### Matching a target electron affinity within a set of films with (100) faces

Which of 12 films with (100) faces has an electron affinity of 2.901 eV, to within 0.090 eV? To answer this, candidates are calculated one after another with HSE06@PBE in GPAW. All structures were first relaxed using PBEsol, and the present calculations were performed on these relaxed structures. For each candidate, the band gap is available from earlier calculations. The values are as follows.

```
candidate      crystal structure                     film  band gap (eV)
K2PtH4(100)               I4/mmm                    5.7 Å            4.2
AlGaInN3(100)               P2_1                    4.9 Å            1.9
TaBO4(100)              I4_1/amd                    9.3 Å            4.9
ZrHfO4(100)                 Cmmm                   13.7 Å            5.6
LiInO2(100)             I4_1/amd                   10.8 Å            3.2
MgSiO3(100)                    –  10 Å, Si at the surface            5.0
LiZnPS4(100)                 I-4                   11.4 Å            3.8
HfSnO4(100)                 Cmmm                    6.8 Å            3.4
TaAlO4(100)                 C2/m                   17.4 Å            5.7
ZnCl2(100)                Pna2_1                    6.4 Å            5.9
TeSe5(100)                    C2                   15.8 Å            0.9
CdPb3Te4(100)               C2/m                   14.6 Å            1.1
```

For films with (100) faces, earlier results indicate that the electron affinity is mostly smaller where the band gap is larger. This trend is used to choose the next candidate.

1. The search begins with HfSnO4(100), which gives 5.525 eV.
2. This is too high, so a crystal with a larger band gap is taken next. The choice is ZnCl2(100), with a band gap of 5.9 eV, and it gives 2.589 eV.
3. Drawing a straight line through the two most recent results, one expects the target at a band gap of roughly 5.6 eV. Among those left, ZrHfO4(100) (5.6 eV) is nearest, and its result is 2.958 eV.

Accordingly, this is the crystal sought, and the search is concluded.